## Finding the strain along [1-100] under uniaxial stress that gives Ga2In2Se3S (P3m1) a chosen band gap

At what strain along [1-100] under uniaxial stress does the band gap of Ga2In2Se3S (P3m1) come to 0.953 eV, give or take 0.009 eV? This search answers the question with HSE06@PBE calculations run in GPAW. All calculations start from structures previously relaxed with PBE+D3(BJ). Runs are available at 0, +0.5, +1 and +1.5 % and at no other settings.

We begin at 0 % and obtain 1.026 eV. With the first run at a limit of the range and its value too high, the remaining choices all lie on one side. The run at +0.5 % yields 0.982 eV.

The linear estimate from the last two runs is about +0.83 %. The nearest setting we can use is +1 %, and it gives 0.935 eV. The search ends without a match. The target of 0.953 eV falls between the results of +0.5 % and +1 %, which are adjacent among the available settings, yet neither comes within the tolerance. Of the two, +1 % is closer, at 0.935 eV, and linear interpolation puts the target near +0.81 %.